My aim is a crystal among 12 crystals of space group R-3m with a shear modulus of 23.43 GPa, give or take 2.00 GPa. I run PET-OMat-S calculations in UPET 0.3.1 for one candidate after another. Before choosing, I collected the volume per atom of each candidate from earlier calculations, as shown in the following table.

| candidate | volume per atom (Å³) |
|---|---|
| NiMoGe4 | 16.794 |
| Cs4NbBiCl12 | 37.202 |
| MnFe2Ni12Pd | 11.341 |
| Fe2PI | 16.271 |
| Al2NiCu5 | 12.202 |
| Zr2FeNi3 | 14.086 |
| CrCuS2 | 18.568 |
| AlNi2Cu2 | 11.860 |
| GdMg2Pt9 | 17.977 |
| LiScS2 | 18.003 |
| Fe4Rh | 11.678 |
| Ta6V7 | 15.760 |

Earlier results for crystals of space group R-3m show that those with a larger volume per atom mostly have a lower shear modulus, and I used this to guide my choice. The first calculation, for LiScS2, gives 34.54 GPa. Since the result is too high, I moved to CrCuS2, whose volume per atom is larger at 18.568 Å³. The result is 22.21 GPa. This crystal is the one that matches the target of 23.43 GPa, so the search is complete.